Selecting among crystals of space group P6_3/mmc by maximum zone-centre phonon frequency without LO shift

The search looks among 14 crystals of space group P6_3/mmc for one with a maximum zone-centre phonon frequency without LO shift of 183.54 cm⁻¹, within 20.00 cm⁻¹. Candidates are calculated one by one with PET-OMat-S in UPET.

The following values of volume per atom come from earlier calculations on the candidates.

```
candidate  volume per atom (Å³)
SrPtAs                   24.204
NaCl                     27.975
TiCoSn                   15.702
Al2Re                    16.561
Ti4MoN3                  11.438
NiPdSi                   12.681
NaLiS2                   19.792
Sc2BiP                   22.548
Nb2Co3Ru                 13.377
GdCuSb                   22.655
TiRuSn                   16.939
PrCdAu                   24.607
Zr2NbC                   17.388
Ta3Al3C5                 11.288
```

Among crystals of space group P6_3/mmc, a larger volume per atom has mostly gone with a lower maximum zone-centre phonon frequency without LO shift in earlier results. The search uses this to pick the next candidate. For TiRuSn, the first candidate, the maximum zone-centre phonon frequency without LO shift comes out as 275.80 cm⁻¹. With the value too high, the next candidate is Zr2NbC, with a larger volume per atom (17.388 Å³). It yields 542.25 cm⁻¹. The result for Zr2NbC moved away from the target, against the rule of thumb. So the volume per atom is not all that counts, and the search goes on. With the value too high, the next candidate is NaCl, with a larger volume per atom (27.975 Å³). It yields 180.34 cm⁻¹. This is the crystal that was looked for, and the search ends.